The aim is to find the strain along [100] under uniaxial stress at which the transverse strain of Si2GeSnO8 (P1) reaches -0.079 %, within 0.004 %. This is determined from PBEsol calculations in the unnamed code. No runs can be made at settings other than -2, -1, +1 and +2 %.

The search begins at +1 %, which gives -0.071 %. The last result is too high. Given that a crystal that is stretched in one direction usually shrinks across it, the search moves to +2 %. This setting yields -0.081 %. The run at +2 % gives -0.081 %, which meets the target of -0.079 % after two runs. Interpolated between the runs, the setting for exactly -0.079 % is about +1.80 %.